We seek the strain along [001] under uniaxial stress at which MgSiN2 (I-42d) has a transverse strain of 0.29 %. A deviation of 0.06 % is accepted. The transverse strain is calculated with PBE, using Quantum ESPRESSO. Calculations are available only at the following settings: -1.6, -0.8, +0.8 and +1.6 %.

The search starts at +0.8 %, which gives −0.30 %. The current value is too low. We recall that a crystal that is stretched in one direction usually shrinks across it. This points to −1.6 % as the next setting, and the calculation gives 0.61 %. Drawing a straight line through the last two points, we expect the target near −0.76 %. The run at −0.8 %, the nearest setting, gives 0.30 %. This lies within the tolerance of the target, so the search ends.

For reference, the runs are listed below in the order in which they were made.

```
strain (%)	transverse strain (%)
0.8	-0.30
-1.6	0.61
-0.8	0.30
```